In this protocol the thickness of a film with (10-10) faces is varied until the electron affinity of InN (wurtzite), calculated with PBE in the unnamed plane-wave code, matches 4.89 eV within 0.02 eV. Only the settings 6.2, 9.3, 12.4 and 15.5 Å are admissible in the runs, which means that the search proceeds over these values alone.

We begin at 9.3 Å, where the calculation yields 4.77 eV. This value is too low, and since a single run does not show which way to go, a second run is made at 12.4 Å. It gives 4.90 eV. The target of 4.89 eV is thus met within the tolerance, which concludes the search.